This exercise finds the biaxial strain in the (001) plane giving TiSO5 (Pnma) a strain normal to the plane of 1.630 %, within 0.200 %. All runs are PBEsol calculations in VASP. Only the settings -1.6, -0.8, +0.8 and +1.6 % are available for runs.

At −0.8 %, the first calculation yields 0.778 %.

So far the result is too low. We know that a crystal that is stretched in a plane usually gets thinner across it. This points to −1.6 % as the next setting, which gives 1.544 %.

The result lies within the tolerance, and the target of 1.630 % is met after two runs.